Matching a set density of states near the Fermi level for Y (hcp) by varying the biaxial strain in the (0001) plane

Runs with rSCAN in GPAW 26.7.0 are used to determine the biaxial strain in the (0001) plane at which Y (hcp) has a density of states near the Fermi level of 1.853 states/eV per atom, within 0.005 states/eV per atom. Runs can be carried out at -2, -1, 0, +1 and +2 %, and nowhere in between.

A first run at 0 % yields 1.889 states/eV per atom. As the result is too high and the direction is not yet known, a further run is made at +2 %. This gives 1.851 states/eV per atom. The result is within the tolerance, and no further runs are needed.